Finding a target maximum gap near the Fermi level within indium-doped crystals

Among 12 indium-doped crystals, we look for a maximum gap near the Fermi level of 0.64 eV, allowing a tolerance of 0.10 eV. The maximum gap near the Fermi level is computed with r2SCAN+rVV10 in the unnamed plane-wave code, one candidate at a time.

For each candidate, the distance to the site's neighbours from earlier calculations is given in the table below.

```
candidate,crystal structure,defect,mean distance to neighbours (Å)
Si3Ge11,Cm,"In-doped, cell of 28 atoms",2.5827
TiO2,Pnma,"In-doped, cell of 24 atoms",2.1236
Ga2S3,P6_1,"In-doped, cell of 30 atoms",2.4652
Si3N4,P31c,"In-doped, cell of 28 atoms",2.0351
GeBi2Te4,R-3m,"In-doped, cell of 28 atoms",3.0412
GaCd2AgTe4,I-42m,"In-doped, cell of 32 atoms",2.7892
ZnSiN2,Pna2_1,"In-doped, cell of 32 atoms",2.0757
CdSn5S6,Pm,"In-doped, cell of 24 atoms",2.6759
Cu2ZnSnS4,Pmn2_1,"In-doped, cell of 32 atoms",2.4634
AlAgHg2S4,I-42m,"In-doped, cell of 32 atoms",2.5024
BeCd3Se2S2,Cmm2,"In-doped, cell of 32 atoms",2.6211
Sn3F8,P2_1/c,"In-doped, cell of 44 atoms",2.0863
```

Earlier results for indium-doped crystals show that those with a larger distance to the site's neighbours mostly have a smaller maximum gap near the Fermi level. This tendency guides the choice among the candidates.

The first candidate is In-doped Ga2S3, with a maximum gap near the Fermi level of 2.18 eV.

The value exceeds the target, so we turn to a larger distance to the site's neighbours and calculate In-doped GaCd2AgTe4 (2.7892 Å), which yields 0.92 eV.

With the result above the target, we continue with In-doped GeBi2Te4, whose distance to the site's neighbours is larger at 3.0412 Å. It gives 0.67 eV.

With this result, the crystal sought has been found, after three runs in total.